Screening crystals of space group R3 by minimum direct gap: a guide for beginners

The task is to pick out, from 10 crystals of space group R3, one that has a minimum direct gap of 3.0 eV within 0.1 eV. We calculate the minimum direct gap for a single candidate at a time with PBE+D3(BJ), run in SIESTA. Before we start, it helps to look at what earlier calculations tell us. The following table gives the mean nearest-neighbour distance for each candidate.

```
candidate,mean nearest-neighbour distance (Å)
AlGa2N3,1.92
AlGa2As3,2.47
Si3Ge3N8,1.78
GaIn3O6,2.07
Ga3InO6,1.98
Mg2GeSnO6,1.98
MgZnGe2O6,1.93
BiSbI6,3.06
Sn3Se5S,2.70
AlIn3O6,2.01
```

Earlier results for crystals of space group R3 show that those with a larger mean nearest-neighbour distance mostly have a smaller minimum direct gap, and we can use this to guide our choice.

1. The first candidate is AlGa2As3, and the calculation gives a minimum direct gap of 0.7 eV.
2. That falls short of the target, so we move to a smaller mean nearest-neighbour distance and calculate Si3Ge3N8 (1.78 Å). The result is 2.9 eV.

With this result we have found the crystal we were after, and no further calculations are needed. In total, the search for 3.0 eV took two runs.